Finding the biaxial strain in the (001) plane that gives CuAu3Sn4 (C2/m) a chosen volume per atom

At which biaxial strain in the (001) plane does the volume per atom of CuAu3Sn4 (C2/m) reach 21.006 Å³, within 0.020 Å³? We answer this with calculations using PET-OMAD-S in UPET. Only the following settings can be used in a run: -3, -2, -1 and 0 %.

At 0 %, the first run gives 21.433 Å³.

The next run uses -2 % and gives 21.119 Å³. This choice follows from two facts: the value so far is too high, and stretching a crystal usually gives it more volume.

A linear estimate from the last two runs puts the target near -2.7 %. We use the closest available setting, -3 %. It gives 20.994 Å³.

This result is within the tolerance, and the search ends after three runs.

All runs from this section are collected in the following table, in the order they were carried out.

```
strain (%)  volume per atom (Å³)
0                         21.433
-2                        21.119
-3                        20.994
```